This study searches 10 crystals of space group Pa-3 that contain selenium for a Young's modulus of 133 GPa within 8 GPa. Each candidate is evaluated in turn with PET-OMAD-S as implemented in UPET.

Earlier calculations provide the mean nearest-neighbour distance for every candidate, as summarised in the following table.

| candidate | mean nearest-neighbour distance (Å) |
|---|---|
| RhSe2 | 2.4835 |
| FeSe2 | 2.3560 |
| CuSe2 | 2.4195 |
| ZnSe2 | 2.4578 |
| CdSe2 | 2.5151 |
| CoSe2 | 2.3673 |
| RuSe2 | 2.4589 |
| NiSe2 | 2.4142 |
| HgSe2 | 2.5123 |
| OsSe2 | 2.4646 |

Previous results for crystals of space group Pa-3 that contain selenium reveal an inverse correlation: those with a larger mean nearest-neighbour distance mostly exhibit a lower Young's modulus. This informs the order of evaluation. The initial calculation, for HgSe2, returns a Young's modulus of 33 GPa. The result is below the target, so RuSe2, with a smaller mean nearest-neighbour distance of 2.4589 Å, is calculated next and gives 245 GPa. A linear estimate based on the two latest results gives a mean nearest-neighbour distance of about 2.4871 Å. The closest remaining crystal, RhSe2 (2.4835 Å), yields 131 GPa. The result agrees with 133 GPa within the tolerance, so this crystal is the one sought.